We are looking for a crystal with a formation energy of −1.3185 eV/atom, give or take 0.0400 eV/atom, among 11 crystals that contain niobium. Each candidate is calculated in turn with PBEsol, using the unnamed plane-wave code. Earlier calculations give the following values of mean nearest-neighbour distance for the candidates.

```
candidate          mean nearest-neighbour distance (Å)
Ta2NbWO8 (Imm2)                                   1.99
Ta3NbSi2 (Fmm2)                                   2.59
NbSbSe4 (Cmmm)                                    2.59
ZrNbC2 (P4/mmm)                                   2.27
ZrTi2NbSi8 (Amm2)                                 2.51
TaNbS5 (P2/m)                                     2.37
TaNbMoP3 (P-6)                                    2.48
Ta5NbN6 (Cm)                                      2.07
Ta2NbC3 (I4/mmm)                                  2.21
TaNbC2 (P-3m1)                                    2.26
NbN (NiAs type)                                   2.19
```

Among crystals that contain niobium, a larger mean nearest-neighbour distance has mostly gone with a higher formation energy in earlier results. The search uses this as a guide.

First up is ZrTi2NbSi8, which gives −0.6466 eV/atom. Since that is too high, ZrNbC2 is run next for its smaller mean nearest-neighbour distance (2.27 Å). It gives −0.7783 eV/atom. Too high. Moving to a smaller mean nearest-neighbour distance, we try Ta5NbN6 (2.07 Å), which gives −1.3400 eV/atom. This crystal is the one sought, and the search ends.